Looking through films with (11-20) faces for a set value of ionisation energy

Using r2SCAN in VASP, we go through 12 films with (11-20) faces one at a time, looking for an ionisation energy of 5.907 eV within 0.050 eV. For reference, these are the band gaps of the candidates from earlier calculations.

\begin{tabular}{lrrr}
\hline
candidate & crystal structure & film & band gap (eV) \\
\hline
Cd2TeSe(11-20) & P3m1 & 8.9 Å & 1.918 \\
Ge2TeSe(11-20) & R3m & 8.2 Å & 1.023 \\
Ga2In3As3P2(11-20) & R3m & 8.3 Å & 1.496 \\
AlInO3(11-20) & R3c & 7.7 Å & 2.328 \\
Si3Sn(11-20) & P3m1 & 10.0 Å, H-capped & 1.365 \\
CsCd4P3(11-20) & R-3m & 10.9 Å & 0.490 \\
AlGa2Sb2As(11-20) & P3m1 & 6.4 Å & 0.385 \\
MgO(11-20) & wurtzite & 8.3 Å & 3.708 \\
B2PN(11-20) & R3m & 5.8 Å & 1.469 \\
AlInSbP(11-20) & R3m & 8.5 Å & 1.394 \\
CsGeCl3(11-20) & R3m & 11.6 Å & 3.138 \\
Al2GaAs2P(11-20) & P3m1 & 4.0 Å & 2.280 \\
\hline
\end{tabular}

For films with (11-20) faces, earlier results suggest a simple rule: a larger band gap mostly means a higher ionisation energy. We follow it here.

1. Starting with AlGa2Sb2As(11-20), we get 5.087 eV.
2. The value is too low. Going to a larger band gap, the next candidate is B2PN(11-20) at 1.469 eV, giving 5.553 eV.
3. A straight line through the last two results puts the target at a band gap of about 2.292 eV. Of those left, Al2GaAs2P(11-20) comes nearest (2.280 eV), and it gives 5.896 eV.

That matches 5.907 eV within the tolerance, so this crystal is our answer.